## Setting the shortest interatomic distance of HfC (rock salt) by varying the pressure

At which pressure does the shortest interatomic distance of HfC (rock salt) reach 2.215 Å, within 0.007 Å? Calculations with r2SCAN in the unnamed code answer this. Runs can only be done at -2, -1, 0, 1.8, 9, 18, 30, 45 and 60 GPa. Nothing in between is available.

The search begins at 0 GPa, with a result of 2.320 Å.

The value so far is too high. Since pressure usually brings the atoms closer together, the next run moves to 30 GPa, which gives 2.244 Å.

A straight line through the last two runs reaches the target at about 41.4 GPa. The nearest available setting is 45 GPa, which gives 2.214 Å.

This lies within the tolerance, and the search ends.